For CoNiSi4 (R-3m), we search for the biaxial strain in the (0001) plane at which the mean nearest-neighbour distance equals 2.2825 Å within 0.0010 Å. All runs use LDA in CP2K 2026.2. Only -2, -1, 0, +1 and +2 % are available as settings for the runs.

The search begins at -1 %, which gives 2.2662 Å. We know that stretching a crystal usually moves its atoms apart. With the current value too low, this points to 0 %, which yields 2.2720 Å. A linear estimate puts the target at about +1.8 %. The closest available setting is +2 %, which yields 2.2831 Å. That is close enough to the target 2.2825 Å, and the search ends. It takes three runs in total.

Below, the runs appear in the order in which we perform them.

```
strain (%)  mean nearest-neighbour distance (Å)
-1                                       2.2662
0                                        2.2720
2                                        2.2831
```